# Search among crystals that contain sulfur for a wanted maximum atomic spin moment

Question: which of 8 crystals that contain sulfur has a maximum atomic spin moment of 0.593 μB, within 0.030 μB? The maximum atomic spin moment is calculated for one candidate at a time with vdW-DF-cx in SIESTA 5.4.2. Before these calculations, each structure was relaxed with PBE+D3(BJ). Known density of states near the Fermi level per candidate, taken from previous calculations:

```json
[
  {"candidate": "VWSe2S2", "structure": "P3m1", "DOS within 0.2 eV of the Fermi level (states/eV per atom)": 0.27},
  {"candidate": "VSn2Se3S3", "structure": "P3m1", "DOS within 0.2 eV of the Fermi level (states/eV per atom)": 0.26},
  {"candidate": "VSbS4", "structure": "P3m1", "DOS within 0.2 eV of the Fermi level (states/eV per atom)": 0.51},
  {"candidate": "VWSeS3", "structure": "P3m1", "DOS within 0.2 eV of the Fermi level (states/eV per atom)": 0.32},
  {"candidate": "V2TeSeS2", "structure": "P3m1", "DOS within 0.2 eV of the Fermi level (states/eV per atom)": 0.55},
  {"candidate": "Zr2VSe3S3", "structure": "P3m1", "DOS within 0.2 eV of the Fermi level (states/eV per atom)": 0.26},
  {"candidate": "NbReS4", "structure": "P-6m2", "DOS within 0.2 eV of the Fermi level (states/eV per atom)": 0.75},
  {"candidate": "VReTeS3", "structure": "P3m1", "DOS within 0.2 eV of the Fermi level (states/eV per atom)": 0.73}
]
```

Among crystals that contain sulfur, those with a higher density of states near the Fermi level have mostly had a smaller maximum atomic spin moment in earlier results. The choice follows this trend.

Run 1: NbReS4. Result 0.092 μB.

Since the value is below the target, VSbS4 follows, with its lower density of states near the Fermi level of 0.51 states/eV per atom. It gives 1.225 μB.

A higher density of states near the Fermi level should lower the result. Candidate VReTeS3 (0.73 states/eV per atom) gives 0.596 μB.

This crystal meets the target within tolerance, found after three runs. End of search.